Target density in crystals of space group Amm2

Which of 14 crystals of space group Amm2 has a density of 6.30 g/cm³, within 0.20 g/cm³? The density is calculated with PBE+D3(BJ) in VASP 6.6.1, one candidate at a time. Each candidate's mean atomic mass is already available. The table shows it:

| candidate | mean atomic mass (u) |
|---|---|
| Ti2I3Cl3 | 72.85 |
| ZnCd2SnO4 | 59.11 |
| Al4SbAs2P | 51.31 |
| ZrHf2SiSe8 | 92.34 |
| Ir2Br5Cl | 102.43 |
| NaGa2AgBr8 | 75.79 |
| AlGa2B3P6 | 32.06 |
| Bi4BrCl3O4 | 90.51 |
| GaB5As2N4 | 27.47 |
| Ga4SbAs2P | 72.68 |
| AgAu3O8 | 68.90 |
| In4SbAs2P | 95.23 |
| LaYTe6 | 124.18 |
| SnPN3 | 38.34 |

For crystals of space group Amm2, mean atomic mass and density mostly rise together in earlier results. A higher mean atomic mass thus points to a higher density. This rule is limited to crystals of space group Amm2.

The first candidate is Al4SbAs2P. Its density comes out at 3.61 g/cm³. Below target. We move to a higher mean atomic mass and calculate In4SbAs2P, at 95.23 u. This gives 5.39 g/cm³. The last two results, joined by a straight line, suggest a mean atomic mass of about 117.68 u. Next is LaYTe6, whose mean atomic mass of 124.18 u comes nearest. It gives 6.86 g/cm³. Drawing a straight line through the last two points gives a mean atomic mass near 113.15 u. Ir2Br5Cl, at 102.43 u, is the nearest remaining choice. It yields 6.21 g/cm³. Ir2Br5Cl meets the target with 6.21 g/cm³. That took four runs.